## Searching crystals that contain iron for a target Debye temperature

The question is which of 12 crystals that contain iron comes within 10.00 K of a Debye temperature of 327.01 K. Calculations with PET-OMat-S in UPET check one candidate at a time.

The mean atomic mass of every candidate is already known:

```
candidate            mean atomic mass (u)
MnFeNiPd (Pmm2)                        69
TaFeNiPt (P4mm)                       123
Fe4Te3S5 (R3)                          64
Al5Fe3 (P4/mmm)                        38
Fe7Ni (Cmmm)                           56
MnFeNi3Ir3 (P-4m2)                    108
Fe2Co3Cu3 (P-4m2)                      60
FeNi3Pt4 (P-4m2)                      127
Sr2MnFeO6 (P4/mmm)                     38
Sc2GaFe3 (P6_3/mmc)                    55
LaAlFe2O6 (R3)                         37
MnFeNi3Pt3 (P-4m2)                    109
```

For crystals that contain iron, earlier results link a higher mean atomic mass to a lower Debye temperature in most cases. The search uses this to pick candidates.

The first candidate is Sr2MnFeO6, with a Debye temperature of 577.89 K.

The result exceeds the target. We move to a higher mean atomic mass and pick FeNi3Pt4 (127 u), which gives 320.69 K.

This crystal is the one the search looks for, and the search ends after two runs.